### Choice of pressure to reach a specified lattice parameter a for ZnO (zinc blende)

Using UPET with PET-OMat-S+D3(BJ), a series of runs is made to locate the pressure at which the lattice parameter a of ZnO (zinc blende) matches 4.50 Å to within 0.01 Å. The set of permitted settings is limited to 0, 5, 10 and 15 GPa, and any run must use one of these.

At 0 GPa, the starting point, the result is 4.59 Å.

The value so far is too high. Since pressure usually shortens the lattice parameters, the next setting lies on the side this indicates, and 10 GPa gives 4.50 Å. The search therefore stops at 10 GPa, where the value of 4.50 Å meets the target of 4.50 Å. In all, two runs were needed.